## Adjusting the biaxial strain in the (0001) plane to obtain the required effective hole mass in W2Te2SeS (P3m1)

The question addressed here is which biaxial strain in the (0001) plane gives W2Te2SeS (P3m1) an effective hole mass of 1.216 mₑ, to within 0.070 mₑ. Runs are carried out with rev-vdW-DF2 in VASP 6.6.1. It should be borne in mind that the workflow permits runs at -3, -1.5, 0 and +1.5 % alone.

At 0 %, the starting point, the result is 0.868 mₑ. Too low so far. A second run, needed to establish the direction, is made at -3 % and returns 1.400 mₑ. On a linear estimate from the two most recent runs, the target lies near -2.0 %. A run at -1.5 %, the nearest available setting, gives 1.055 mₑ. Linear interpolation between the results for -3 % and -1.5 % reaches the target of 1.216 mₑ at about -2.2 %, which is not an available setting. Neither neighbour lies within tolerance, and the nearer result is that of -1.5 %, at 1.055 mₑ.

A summary of the runs, in the order in which they were undertaken, is given in the following table.

| strain (%) | hole mass (mₑ) |
|---|---|
| 0 | 0.868 |
| -3 | 1.400 |
| -1.5 | 1.055 |